**Matching a target formation energy within crystals that contain fluorine**

A formation energy of −2.008 eV/atom, within 0.100 eV/atom, is sought among 8 crystals that contain fluorine. The formation energy of each candidate is obtained separately from a PBE+D3(BJ) calculation in VASP. The mean atomic mass of every candidate is already known and is listed below.

| candidate | mean atomic mass (u) |
|---|---|
| NbSbF8 (Cmmm) | 36.67 |
| MoAsF (R3m) | 63.29 |
| WMoP2F2 (P-6m2) | 63.29 |
| Rb4SrSe2F2 (P4/mmm) | 69.49 |
| Ag4C2N3F3 (P-62m) | 46.21 |
| KMgF3 (cubic perovskite) | 24.08 |
| Au4C2N3F3 (P-62m) | 75.91 |
| VAg2F6 (P-3m1) | 42.30 |

Among crystals that contain fluorine, a higher mean atomic mass has generally gone together with a higher formation energy in earlier results, which helps to decide which candidate to try.

The first candidate is WMoP2F2, with a calculated formation energy of −0.419 eV/atom. The value is too high, which points to a lower mean atomic mass. The next choice, VAg2F6 at 42.30 u, yields −1.872 eV/atom. By a linear estimate from the last two results, the target corresponds to a mean atomic mass near 40.34 u. The closest remaining candidate is NbSbF8 (36.67 u), which yields −2.661 eV/atom. After three runs, the closest result remains that of VAg2F6, at −1.872 eV/atom. The search rule and the values obtained so far indicate that the wanted crystal has a mean atomic mass between 36.67 u and 42.30 u, and as no untried candidate lies in that range, the search ends without a match.